The goal is a film height of 10.59 Å for GeSb2Te3S (single layer), within 0.01 Å. We vary the strain along the line at right angles to a shortest lattice vector under uniaxial stress and calculate with PBEsol in GPAW 26.7.0. Calculations are available only at -3, -1.5, 0, +1.5 and +3 %.

The first run, at -3 %, gives 10.79 Å. The search began at an end of the available settings. That result exceeds the target. The next candidate is -1.5 %, on the only side left. It yields 10.74 Å.

A straight line through the last two points meets the target near +3.0 %. We take +3 %, the nearest setting, which gives 10.59 Å. This is within the tolerance of the target, so the search stops.